### Selecting from crystals of space group R-3 that contain oxygen by Young's modulus

Among 9 crystals of space group R-3 that contain oxygen, we look for a Young's modulus of 166 GPa, within 2 GPa. The Young's modulus of each candidate is calculated in turn, with SevenNet-l3i5+D3(BJ) in SevenNet 0.13.0.

The table below lists the mean nearest-neighbour distance of each candidate, taken from earlier calculations.

| candidate | mean nearest-neighbour distance (Å) |
|---|---|
| Li8GeO6 | 1.910 |
| Li2TaNbO6 | 1.995 |
| ScInO3 | 2.085 |
| ScIn3O6 | 2.115 |
| Na2NbSbO6 | 2.060 |
| La2ScAlO6 | 2.034 |
| LuAl3O6 | 1.907 |
| Ba2Zr2Ti3O12 | 2.013 |
| LaTaPb2O6 | 2.163 |

Earlier results for crystals of space group R-3 that contain oxygen suggest a trend: a larger mean nearest-neighbour distance usually comes with a lower Young's modulus. The choice of candidates follows this trend.

We begin with LuAl3O6, which gives 250 GPa. That is too high, so we turn to a crystal with a larger mean nearest-neighbour distance: ScInO3, with 2.085 Å. It gives 176 GPa. Fitting a straight line through the last two points, we aim for a mean nearest-neighbour distance of about 2.109 Å. That leads us to ScIn3O6 (2.115 Å), which gives 167 GPa. That is within the tolerance, so this crystal is the one we wanted.